This section searches for the strain along [010] under uniaxial stress that gives PtRh2Mo (Pmm2) a mean nearest-neighbour distance of 2.6950 Å, within 0.0020 Å, using PBEsol in VASP. Runs are limited to 0, +0.75, +1.5 and +2.25 %, and no other setting can be chosen.

The search begins with a run at 0 %, which gives 2.6722 Å.

The current value is too low. Since stretching a crystal usually moves its atoms apart, the next setting has to lie on the side that corrects this, which is +1.5 %. It gives 2.6942 Å. This meets the target within the tolerance, and the search is complete after two runs.